At which pressure does the lattice parameter c of GaCuSe2 (I-42d) come to 11.1376 Å, within 0.0100 Å? This was determined from SevenNet-l3i5 calculations in SevenNet. Only the settings 0, 2, 4 and 6 GPa are accessible in the present set of runs.

Our initial setting of 0 GPa gives 11.2534 Å. At this stage the result was too high. It is known that pressure usually shortens the lattice parameters, so 2 GPa was chosen next, giving 11.1416 Å. The result agrees with the target of 11.1376 Å within the tolerance, so the search stopped here.